# Finding the strain along [001] under uniaxial stress that gives TaNbCo4 (F-43m) the wanted volume per atom

The question addressed here is at which strain along [001] under uniaxial stress the volume per atom of TaNbCo4 (F-43m) reaches 12.52 Å³, within 0.01 Å³, and calculations with UPET at the PET-OMat-S level are used to answer it. Calculations are available only at -2.4, -1.6, -0.8 and 0 %, so the answer has to be drawn from these settings.

The first run, at 0 %, gives 12.64 Å³. The result so far was too high, and since stretching a crystal usually gives it more volume, the next run used −0.8 %, which gave 12.60 Å³. A linear estimate based on the two latest runs gives roughly −2.40 %, and the calculation at the closest available setting, −2.4 %, returns 12.52 Å³. Since this meets the target of 12.52 Å³ within the tolerance, the search ended here, having required three runs in all.